# Screening sulfur-doped crystals for a target maximum gap near the Fermi level

This search looks among 13 sulfur-doped crystals for one whose maximum gap near the Fermi level is 0.74 eV within 0.10 eV, calculating candidates one by one with r2SCAN+D3(BJ) in VASP. The candidates and their distances to the site's neighbours, known from earlier calculations, are listed below.

```
candidate    crystal structure                     defect  mean distance to neighbours (Å)
Ga2TeSe                 P6_3mc  S-doped, cell of 32 atoms                             2.41
ZrNCl                     R-3m  S-doped, cell of 24 atoms                             2.85
W3MoSe8                  P-6m2  S-doped, cell of 36 atoms                             2.41
BiSb3Te3Se3                R3m  S-doped, cell of 30 atoms                             2.67
MoSe2                      R3m  S-doped, cell of 36 atoms                             2.40
ZrHf3Se8                  P2/m  S-doped, cell of 24 atoms                             2.54
H6C6Br3N                P2_1/m  S-doped, cell of 32 atoms                             1.70
SnSe2                CdI2 type  S-doped, cell of 27 atoms                             2.60
Se                      P3_121  S-doped, cell of 27 atoms                             2.24
BeCl2                     Ibam  S-doped, cell of 30 atoms                             2.08
BiSbTeSe2                   Cm  S-doped, cell of 30 atoms                             2.73
GaTe                  P6_3/mmc  S-doped, cell of 32 atoms                             2.40
Si3N4                   P6_3/m  S-doped, cell of 42 atoms                             2.16
```

The choice of candidates was guided by earlier results for sulfur-doped crystals, in which a larger distance to the site's neighbours mostly came with a smaller maximum gap near the Fermi level.

1. The first candidate is S-doped Ga2TeSe, whose maximum gap near the Fermi level comes out as 0.91 eV.
2. Since the result lies above the target, we turn to a crystal with a larger distance to the site's neighbours, namely S-doped ZrHf3Se8 (2.54 Å), which yields 0.76 eV.

This crystal therefore meets the target of 0.74 eV, which completes the search after two runs.